The goal is a bulk modulus of 158.8 GPa, within 5.0 GPa, and the candidates are 11 crystals that contain titanium. Calculations with PET-OMat-S in UPET are done for one candidate at a time. Earlier calculations give the volume per atom of each candidate, as listed below.

| candidate | volume per atom (Å³) |
|---|---|
| HfTi2Ni2Si3 (Pm) | 14.68 |
| TiTaWC3 (C2/m) | 10.63 |
| Zr3Ti2Ge3 (P6_3/mcm) | 18.27 |
| TiWO5 (Pmn2_1) | 13.57 |
| Ti2CuRu (P4/mmm) | 14.58 |
| Ba2TiMoO6 (Fm-3m) | 13.63 |
| TiMnRhGe (F-43m) | 13.39 |
| TiGa5Fe2 (I4/mmm) | 14.40 |
| TiSi3Ge4 (P-43m) | 23.15 |
| TiTaAlMo (F-43m) | 16.50 |
| TiCrN2 (P-6) | 9.55 |

The selection is guided by a trend seen in earlier results for crystals that contain titanium: a larger volume per atom mostly comes with a lower bulk modulus.

1. The first candidate is TiCrN2, and its bulk modulus comes out at 237.2 GPa.
2. That is too high. A candidate with a larger volume per atom is needed, so Ba2TiMoO6 (13.63 Å³) comes next and gives 151.8 GPa.
3. A linear estimate from the last two results places the target near a volume per atom of 13.30 Å³. The closest remaining candidate is TiMnRhGe (13.39 Å³), which gives 190.9 GPa.
4. The result is above the target. We therefore move to a crystal with a larger volume per atom, namely TiWO5 (13.57 Å³), which gives 158.2 GPa.

The result lies within the tolerance, which makes this the crystal the search set out to find.